Goal: find the biaxial strain in the (0001) plane at which the volume per atom of K2BrCl (R-3m) reaches 33.1 Å³, within 0.1 Å³. Calculations with PBEsol in VASP 6.6.1 are used to answer this. Of all possible settings, only -0.5, 0, +0.5 and +1 % can be used in a run.

A first run is made at 0 % and gives 32.8 Å³. With the value too low and the fact that stretching a crystal usually gives it more volume, +0.5 % is the next setting to run. It yields 32.9 Å³. Going further in the same direction, to +1 %, gives 33.1 Å³, since the last step did not go far enough. That is within tolerance, so the search stops here.